For Cd2TeSe (P3m1), the strain along [1-100] under uniaxial stress is sought at which the mean nearest-neighbour distance equals 2.6711 Å to within 0.0005 Å. The calculations employ PBEsol and were run in GPAW. It should be noted that results can be obtained only at -3, -2, -1 and 0 %.

The initial run was made at 0 % and produced 2.6748 Å.

The value obtained so far is too high. Since stretching a crystal usually moves its atoms apart, the next run was made at -1 %, which gives 2.6711 Å. This value agrees with the target of 2.6711 Å within the tolerance, and the search ends here.